Target: a volume per atom of 19.350 Å³ for Mn2CoAgSb2 (R3m), within 0.009 Å³. The strain along [11-20] under uniaxial stress is varied. Runs use MACE-MPA-0 in MACE. Runs are available only at -3, -2, -1 and 0 %.

The first run is at -2 %. It gives 19.323 Å³. The value is too low, and stretching a crystal usually gives it more volume. So 0 % comes next. It gives 19.418 Å³. By a straight line through the last two results, the target lies near -1.4 %. So the next run is at -1 %. It gives 19.369 Å³. Settings -2 % and -1 % bracket the target of 19.350 Å³. Both miss the tolerance. -1 % comes closest, with 19.369 Å³. The target would be reached at about -1.4 % on a straight line between them.

The table below gives every run described above, in order.

```
strain (%)  volume per atom (Å³)
-2                        19.323
0                         19.418
-1                        19.369
```